The minimum direct gap of Ba2ZrSnO6 (Fm-3m) is calculated at several values of pressure with PBEsol in GPAW 26.7.0, until it reaches 4.472 eV to within 0.020 eV. Calculations are available only at 0, 2, 4, 6 and 8 GPa.

The initial calculation, at 0 GPa, returns 4.199 eV.

A value below the target from the first run, taken at an end of the range, leaves only one direction open. Next in that direction is 2 GPa, with a result of 4.345 eV.

A linear estimate from the last two runs puts the target at roughly 3.7 GPa. The closest setting available is 4 GPa, and it gives 4.484 eV.

This meets the target within the tolerance, so the search is complete after three runs.

For reference, the runs are summarised here in the sequence in which they were made.

```
pressure (GPa)  minimum direct gap (eV)
0                                 4.199
2                                 4.345
4                                 4.484
```